The task was to find a crystal with a minimum optical phonon frequency of 97.2 cm⁻¹, within 2.0 cm⁻¹, among 11 crystals of space group P-4m2. Calculations used vdW-DF-cx in SIESTA, one crystal after another. Each candidate had a mean nearest-neighbour distance from previous calculations. These values are listed below.

| candidate | mean nearest-neighbour distance (Å) |
|---|---|
| Al2SbAs | 2.55 |
| In2SbP | 2.67 |
| HfSiC2 | 2.00 |
| GaTlSb2 | 2.76 |
| Si7Sn | 2.41 |
| In2SbAs | 2.72 |
| In2SbN | 2.41 |
| TlNiSb2 | 2.59 |
| Cu2AsF | 2.21 |
| Al3CuP2Se2 | 2.40 |
| Si7Ge | 2.38 |

Among crystals of space group P-4m2, a larger mean nearest-neighbour distance had mostly gone with a lower minimum optical phonon frequency in earlier results. We used this to choose.

First came In2SbP. Its minimum optical phonon frequency was 43.5 cm⁻¹.

The result was below the target. We chose Si7Sn, whose mean nearest-neighbour distance was smaller at 2.41 Å. It gave 67.1 cm⁻¹.

A straight line through the last two results put the target at a mean nearest-neighbour distance of about 2.08 Å. Of the crystals left, HfSiC2 came nearest, with 2.00 Å. It gave 212.6 cm⁻¹.

A linear estimate placed the target at a mean nearest-neighbour distance of about 2.33 Å. Among the remaining crystals, Si7Ge was closest at 2.38 Å. It came out at 96.5 cm⁻¹.

This was the one. It met the target of 97.2 cm⁻¹, and the search ended after four runs.